**Selecting a crystal by work function among films that contain germanium**

Of 11 films that contain germanium, one with a work function of 3.995 eV, within 0.040 eV, is sought. Each candidate is calculated in turn with PBEsol in the unnamed code. For each candidate, the mean nearest-neighbour distance is already available from earlier calculations:

| candidate | crystal structure | film | mean nearest-neighbour distance (Å) |
|---|---|---|---|
| Si2Ge3Pb(010) | Imm2 | 12.2 Å | 2.4647 |
| Ti2SiGe(010) | C2/m | 3.6 Å | 2.6259 |
| Cu2GeS3(010) | Imm2 | 16.5 Å | 2.2163 |
| PdPtSiGe(010) | Pmc2_1 | 18.3 Å | 2.4440 |
| Fe3Ge2(11-20) | P-6m2 | 7.9 Å | 2.3521 |
| TiVSi2Ge2(110) | F222 | 6.2 Å | 2.4275 |
| Ge3Sn3F2(10-10) | – | 11 Å, H-capped, F at the surface | 2.2033 |
| Pd2SiGe(010) | Pmc2_1 | 6.2 Å | 2.4296 |
| WGe2(101) | I4/mmm | 9.2 Å | 2.6326 |
| TiSiGe(001) | C2/c | 6.5 Å | 2.5675 |
| GdYGe2(010) | Amm2 | 4.3 Å | 2.7262 |

Among films that contain germanium, a larger mean nearest-neighbour distance has mostly gone with a smaller work function in earlier results. The choice of candidate follows this trend.

1. Run 1, Cu2GeS3(010): 4.817 eV.
2. Since the last result is too high, the next candidate has a larger mean nearest-neighbour distance: TiVSi2Ge2(110), at 2.4275 Å, giving 4.665 eV.
3. The result exceeds the target. Next: Ti2SiGe(010), whose mean nearest-neighbour distance is larger (2.6259 Å). Result: 3.871 eV.
4. A straight line through the last two results puts the target at a mean nearest-neighbour distance of about 2.5949 Å. Nearest among those left: TiSiGe(001) (2.5675 Å), which gives 4.012 eV.

The result matches the target 3.995 eV, so this is the crystal looked for. The search stops after four runs.